Among 11 crystals that contain cadmium, one is sought with a band gap of 6.37 eV, within 0.20 eV. Since each band gap must be calculated with G0W0@r2SCAN in VASP, the candidates are taken one by one. Structural relaxation was carried out beforehand, with HSE06.

The mean atomic mass is already known for each candidate and is listed below.

```
candidate            structure  mean atomic mass (u)
CsCdF3        cubic perovskite                    60
CdCu2SnSe2S2              Fmm2                    73
Cd4Te2SeS                   Cm                   102
Cd2SnO4                   Pbam                    58
Cd4TeSeS2                   Cm                    90
GaInCdSiAs4                I-4                    78
CdCu2SiSe2S2              Fmm2                    61
Ga2CdSiAs4               I-42m                    72
RbCdF3        cubic perovskite                    51
CdPb5S6                   C2/m                   112
CdSn5S6                   C2/m                    75
```

Among crystals that contain cadmium, a higher mean atomic mass has mostly been found together with a smaller band gap in earlier results. The search makes use of this.

We begin with CdSn5S6, which gives 0.43 eV.

The value is below the target, which points to a lower mean atomic mass. Accordingly, RbCdF3 (mean atomic mass 51 u) is calculated and gives 6.43 eV.

The result falls within the tolerance, and the search among the crystals stops here after two runs.